Among 10 crystals that contain barium, we look for one whose elastic constant C33 lies within 4 GPa of 139 GPa. The calculations use UPET 0.3.1 at the PET-MAD-S 1.6 level, one candidate at a time. Earlier calculations give the following values of mean nearest-neighbour distance for the candidates.

```
candidate           mean nearest-neighbour distance (Å)
BaPb2As2 (P-3m1)                                  2.963
BaIn2P2 (P6_3/mmc)                                2.771
BaMo3Te3 (P6_3/m)                                 2.869
BaZn2TeC (P3m1)                                   2.405
Ba2TiO4 (I4/mmm)                                  2.206
BaCu2AsP (I4mm)                                   2.565
BaSr4Al9 (R-3m)                                   2.981
Ba2Cu2AsP (P-6m2)                                 2.758
Ba3TiMoO8 (R3m)                                   1.978
BaCaW2O8 (I-4)                                    1.922
```

Earlier results for crystals that contain barium show that those with a larger mean nearest-neighbour distance mostly have a lower elastic constant C33, and this guides the choice of the next candidate. For the first candidate, BaSr4Al9, the result is 86 GPa. Too low. The next choice is BaZn2TeC, whose mean nearest-neighbour distance of 2.405 Å is smaller, and it yields 136 GPa. The value is close enough to 139 GPa, so this is the crystal required.